Calculations with UPET at the PET-MAD-S 1.6 level were used to find the pressure for which the mean nearest-neighbour distance of KLaAs (Imm2) lies within 0.004 Å of 3.072 Å. I could run the calculations only at the following settings: 0, 2, 4 and 6 GPa.

My first calculation was made at 0 GPa and gave 3.107 Å. The last result was too high, and because pressure usually brings the atoms closer together, the following run used 2 GPa. It returned 3.073 Å. The result meets the target of 3.072 Å within the tolerance, which ended the search after two runs.